# Screening of films that contain antimony for a target electron affinity

Calculations with PBE+D4 in CP2K 2026.2 are used to find, among 11 films that contain antimony, one with an electron affinity of 4.303 eV within 0.040 eV. Each calculation treats a single candidate. The geometries on which these values rest were obtained by relaxation with PBE. The following table lists the candidates together with their band gap, taken from earlier calculations.

```
candidate            crystal structure                     film  band gap (eV)
In2SbAs(100)                    Pmn2_1                    4.5 Å           1.24
BaCd2Sb2(11-20)                  P-3m1                    9.7 Å           0.68
Ga2SbP(11-20)                      R3m                    6.2 Å           0.18
Al4SbAs2P(11-20)                     –   8 Å, Sb at the surface           0.98
Al8SbAs4P2N(11-20)                   –    8 Å, N at the surface           1.24
Al8BiSbAs4P2(11-20)                  –   8 Å, Bi at the surface           0.93
BiSb2I2Br(100)                    P2_1                    8.7 Å           1.17
AlGa3SbAs3(11-20)                 P3m1                    6.2 Å           0.64
BiSbO4(010)                       Cmmm                    3.7 Å           0.72
Al9SbAs2N6(100)                      –  10 Å, Sb at the surface           1.32
Al4SbAsP2(010)                      Cm                    4.1 Å           2.02
```

For films that contain antimony, previous calculations indicate that the electron affinity is mostly smaller where the band gap is larger. The candidates are selected on this basis.

For Al4SbAsP2(010), the first candidate, the calculation gives 3.820 eV. This is too low, so a crystal with a smaller band gap is taken next: Al9SbAs2N6(100), with a band gap of 1.32 eV. It gives 3.863 eV. The result falls short of the target. The next candidate is therefore Al4SbAs2P(11-20), whose band gap is smaller at 0.98 eV. Its result is 4.277 eV. Since this crystal matches the target of 4.303 eV, the search concludes with it.